## Search among crystals of space group P4/mmm for a specified elastic constant C44

This memo reports a search among 13 crystals of space group P4/mmm for one with an elastic constant C44 of 98 GPa, to within 6 GPa. Candidates are calculated one after another with PBE using VASP 6.6.1.

For each candidate, the volume per atom is already known from earlier calculations:

```
candidate   volume per atom (Å³)
CsRbF2                     26.33
MgSnTe2                    30.02
MnAl                       13.22
TaCu                       15.15
CaTiSO2                    15.02
CsPbBr2Cl                  41.60
NiMo                       13.21
Mg2CdBiCl3                 26.29
ScAlN2                     10.20
NaCuBr2                    22.97
NiRuSi2                    12.02
TiTaCN                     10.47
NiAu                       14.36
```

Guided by earlier results for crystals of space group P4/mmm, where a larger volume per atom mostly came with a lower elastic constant C44, the search picks candidates accordingly.

First up is Mg2CdBiCl3, at 17 GPa. Too low. Moving to a smaller volume per atom, the next candidate is CaTiSO2 (15.02 Å³), which gives 43 GPa. Next, ScAlN2, picked for its smaller volume per atom of 10.20 Å³ because the last value was too low. It returns 196 GPa. From the last two results, a linear estimate calls for a volume per atom of roughly 13.29 Å³. Next is MnAl, with 13.22 Å³, returning 122 GPa. Drawing a straight line through the last two points places the target near a volume per atom of 14.20 Å³. NiAu (14.36 Å³) is nearest among those left and gives 92 GPa. Target of 98 GPa met. This crystal is the one the search was after.